This section searches 11 crystals of space group Pm for one whose volume per atom equals 15.92 Å³, allowing a deviation of 0.70 Å³. Each candidate is calculated separately in UPET 0.3.1 with PET-OMAD-S. For all candidates, the mean atomic mass is known in advance and is given below.

```
candidate      mean atomic mass (u)
Mg3Zn5S8                      41.02
Si7GeSn4                      62.01
Al2GaIn2As3P2                 64.00
Ge3Sn3N8                      49.01
Al3InAs4                      61.93
Ga7BN8                        38.18
WMoSn2O10                     48.37
Cd2Hg2TeSe2S                 117.95
Sc2V2AlGaAs2                  54.79
HfSi3GeSnN8                   40.44
AlIn3Sb2As2                   95.60
```

In selecting candidates, use is made of the observation, based on earlier results for crystals of space group Pm, that a higher mean atomic mass is mostly associated with a larger volume per atom.

The first candidate is Al2GaIn2As3P2, with a volume per atom of 23.81 Å³. This value is too high, so a crystal with a lower mean atomic mass is considered next: Ga7BN8, whose mean atomic mass is 38.18 u. It gives 10.55 Å³. Linear estimation from the two latest results indicates a mean atomic mass of about 48.64 u. Of those remaining, WMoSn2O10 (48.37 u) is the nearest, and it gives 15.86 Å³. With this result, the crystal sought has been found, the target of 15.92 Å³ having been met after three runs.